Finding a suitable band gap among crystals that contain nitrogen

The task was to find which of 13 crystals that contain nitrogen had a band gap of 0.847 eV, within 0.090 eV. The band gap was calculated with SCAN in VASP 6.6.1 for one candidate at a time. The crystal structures used here had been relaxed beforehand with PBEsol. The mean atomic mass of each candidate was already known and is listed in the following table.

| candidate | structure | mean atomic mass (u) |
|---|---|---|
| RbTiCuN2 | P-4m2 | 44.98 |
| Sc2AlGaN4 | P4/mmm | 30.33 |
| Sc4GaN5 | R3m | 31.96 |
| Zr2HfNb2N5 | I4mm | 61.68 |
| Hf2Ta3CN4 | Cm | 96.79 |
| GeSn2N4 | P2_1/m | 52.30 |
| ScAl2In3N6 | Cm | 43.95 |
| GaIn4Sb3N2 | Imm2 | 92.23 |
| Al2GaInN4 | Cm | 36.82 |
| In2BAsN2 | Imm2 | 57.23 |
| YAlN2 | P3m1 | 35.98 |
| Sc3Al2InN6 | P3m1 | 32.31 |
| Co3N | P6_322 | 47.70 |

Among crystals that contain nitrogen, a higher mean atomic mass had mostly come with a smaller band gap in earlier results, so this trend was followed when picking candidates.

The first candidate was ScAl2In3N6, with a calculated band gap of 1.566 eV. Because the result was too high, the search turned to a higher mean atomic mass. In2BAsN2, with a mean atomic mass of 57.23 u, gave 0.000 eV. A linear estimate based on the last two results gave a mean atomic mass of about 50.05 u. The closest remaining candidate, GeSn2N4 at 52.30 u, gave 0.851 eV. The result was within the tolerance, so this crystal was the one looked for.